The strain along [001] under uniaxial stress needed for a set mean nearest-neighbour distance of VWN2 (Pmm2)

Which strain along [001] under uniaxial stress brings the mean nearest-neighbour distance of VWN2 (Pmm2) to 2.117 Å within 0.001 Å? PBE runs in GPAW decide it. Choice of setting is restricted to -2.4, -1.6, -0.8 and 0 %.

The first setting, 0 %, gives 2.129 Å. So far the value is too high. It is known that stretching a crystal usually moves its atoms apart, so the next run uses -0.8 % and gives 2.124 Å. By a linear estimate the target lies at about -1.92 %. Next run at -1.6 %, the nearest setting: 2.117 Å. This is within tolerance, and the search ends after three runs.